**Finding the biaxial strain in the (100) plane that gives WMoN2 (Pmm2) a target volume per atom**

Which biaxial strain in the (100) plane brings the volume per atom of WMoN2 (Pmm2) to 9.808 Å³, within 0.020 Å³? The answer is sought with PBEsol in CP2K. Calculations are available only at the following settings: -3, -2, -1 and 0 %.

The first run, at -3 %, gives 9.680 Å³.

So far the result is too low. It is known that stretching a crystal usually gives it more volume. The search therefore continues with -1 % and obtains 9.922 Å³.

Drawing a straight line through the last two results puts the target near -1.9 %. At the nearest setting, -2 %, the result is 9.798 Å³.

The search is complete, since the result now meets the target of 9.808 Å³ within the tolerance. It used three runs.